Among 11 crystals of space group Pm that contain oxygen, we look for one with a band gap of 4.01 eV, within 0.10 eV. The band gap is calculated for one candidate at a time with PBE in Quantum ESPRESSO 7.5. Earlier calculations already provide the formation energy of each candidate, as listed below.

```
candidate,formation energy (eV/atom)
ZnCd2CuO4,-0.8873
Mg2AlGaIn2O8,-2.1877
Al2GaInCd2O8,-1.8687
Zn5Ge3O8,-1.2108
LuYSc2O6,-3.5225
La3YO6,-3.4044
Mg2GeSnO4,-1.7477
ZrHf2Pb3O9,-2.5268
BaSrZrTiO6,-3.1817
BaTiSO2,-2.5378
ZrSi3O8,-2.7390
```

The choice of candidates is guided by what earlier results show for crystals of space group Pm that contain oxygen: a higher formation energy usually comes with a smaller band gap.

First in line is Zn5Ge3O8, with a result of 1.57 eV. This is too low, so the next candidate should have a lower formation energy: ZrSi3O8, with -2.7390 eV/atom. It gives 4.02 eV. That result lies within the tolerance, which makes this crystal the one being sought. The search ends after two runs.